PBE calculations in Quantum ESPRESSO 7.5 are used to identify, among 15 bromine-doped crystals, a crystal whose change in volume per atom equals 1.91 % within 0.10 %. One candidate is calculated at a time. Below, the candidates are given with the distance to the site's neighbours known from earlier calculations.

```
candidate   crystal structure                                                              defect  mean distance to neighbours (Å)
KNbSe2               P6_3/mmc  Br-doped, −2% biaxial strain in the (0001) plane, cell of 32 atoms                             2.74
Zn3Se2S                  P3m1                                          Br-doped, cell of 24 atoms                             2.70
La2Sb2TeS              P4/nmm                                          Br-doped, cell of 24 atoms                             3.13
Zn4TeS3                 P-43m                                          Br-doped, cell of 32 atoms                             2.71
Rb2TeS                     P3                                          Br-doped, cell of 36 atoms                             3.40
ZnS                  wurtzite                                          Br-doped, cell of 36 atoms                             2.68
MgCdTe2                  P3m1                                          Br-doped, cell of 36 atoms                             3.07
Zn3Cd2SeS4                R3m                                          Br-doped, cell of 30 atoms                             2.75
LaCl3                  P6_3/m                                          Br-doped, cell of 24 atoms                             3.39
Hf2S                 P6_3/mmc                                          Br-doped, cell of 24 atoms                             2.75
Cd6Se5S                    Cm                                          Br-doped, cell of 36 atoms                             2.95
BaClF                  P4/nmm                                          Br-doped, cell of 24 atoms                             3.40
Co3Sn2S2                 R-3m                                          Br-doped, cell of 28 atoms                             2.35
MgZnO2                   P3m1                                          Br-doped, cell of 32 atoms                             2.47
ZrGeTe                 P4/nmm                                          Br-doped, cell of 24 atoms                             3.28
```

Among bromine-doped crystals, a smaller change in volume per atom has mostly been found together with a larger distance to the site's neighbours in earlier work. The selection is guided accordingly. For Br-doped Rb2TeS, chosen as the starting candidate, the change in volume per atom is found to be -1.12 %. Since this result is too low, a crystal with a smaller distance to the site's neighbours is selected next: Br-doped Zn3Cd2SeS4, with 2.75 Å, which gives 3.42 %. A linear estimate from the last two results puts the target near a distance to the site's neighbours of 2.97 Å. The nearest remaining candidate, Br-doped Cd6Se5S, with 2.95 Å, yields 1.86 %. With this value, the target of 1.91 % is reached, and this crystal was taken as the answer after three runs.